In this exercise, the biaxial strain in the (001) plane is varied until the density of LuAlGa2O6 (Cm) lies within 0.03 g/cm³ of 6.21 g/cm³. The density is calculated with PET-OMAD-S in UPET 0.3.1. Runs can only be set up at the following settings: -3, -1.5, 0, +1.5 and +3 %.

A first calculation at -3 % yields 6.65 g/cm³. So far the result is too high, and it is known that stretching a crystal usually lowers its density. The search therefore continues with 0 % and obtains 6.37 g/cm³.

Drawing a straight line through the last two results gives an estimate of about +1.7 %. We run at +1.5 %, the nearest available setting, and get 6.21 g/cm³. This result lies within the tolerance, and the search ends here.

All the runs from this section are collected in the following table, in the order they were carried out.

| strain (%) | density (g/cm³) |
|---|---|
| -3 | 6.65 |
| 0 | 6.37 |
| 1.5 | 6.21 |